Screening films that contain sodium by electron affinity

I wanted to find, among 12 films that contain sodium, one with an electron affinity of 3.04 eV give or take 0.09 eV. Each candidate was calculated in turn with PBE in VASP 6.6.1. Before these calculations, the geometries had already been relaxed with PBEsol.

For each candidate, the band gap is known from earlier calculations and is shown below.

<table>
<tr><th>candidate</th><th>crystal structure</th><th>film</th><th>band gap (eV)</th></tr>
<tr><td>Na2HCl(11-20)</td><td>R-3m</td><td>5.6 Å</td><td>3.044</td></tr>
<tr><td>NaAgBrCl(11-20)</td><td>R3m</td><td>8.1 Å</td><td>2.402</td></tr>
<tr><td>NaBiS2(11-20)</td><td>R-3m</td><td>6.0 Å</td><td>0.517</td></tr>
<tr><td>NaNbO3(11-20)</td><td>R3c</td><td>11.0 Å</td><td>2.532</td></tr>
<tr><td>NaLiS2(010)</td><td>C2/m</td><td>11.4 Å</td><td>1.147</td></tr>
<tr><td>Na3LiS4(11-20)</td><td>P-6m2</td><td>10.8 Å</td><td>1.173</td></tr>
<tr><td>NaCl(001)</td><td>–</td><td>14 Å, Na at the surface</td><td>5.090</td></tr>
<tr><td>NaAgO(110)</td><td>half-Heusler</td><td>3.9 Å</td><td>0.783</td></tr>
<tr><td>Cs2NaBr3(11-20)</td><td>P-3m1</td><td>9.5 Å</td><td>3.883</td></tr>
<tr><td>BaNaP(10-10)</td><td>P-62m</td><td>13.6 Å</td><td>0.585</td></tr>
<tr><td>NaLaCd4P4(100)</td><td>P2/m</td><td>21.0 Å</td><td>0.946</td></tr>
<tr><td>Na2CdCl4(010)</td><td>Pbam</td><td>11.8 Å</td><td>3.949</td></tr>
</table>

In earlier results for films that contain sodium, the ones with a larger band gap mostly had a smaller electron affinity, which is what I used here. I began with NaLaCd4P4(100). Its electron affinity comes out at 3.31 eV. With the value too high, the next candidate is NaLiS2(010), with a larger band gap (1.147 eV). It yields 3.58 eV. That result for NaLiS2(010) goes against the trend, so the band gap alone doesn't decide it. I continued from this point. Since the value is too high, the next choice is NaAgBrCl(11-20), whose band gap is larger at 2.402 eV. The result is 3.16 eV. A straight line through the last two results puts the target at a band gap of about 2.761 eV. Of the candidates left, NaNbO3(11-20) comes nearest with 2.532 eV, and it gives 3.93 eV. That result for NaNbO3(11-20) goes against the trend, so the band gap alone doesn't decide it. I continued from this point. With the value too high, the next candidate is Na2CdCl4(010), with a larger band gap (3.949 eV). It yields 3.10 eV. This is the one, and the search ends here.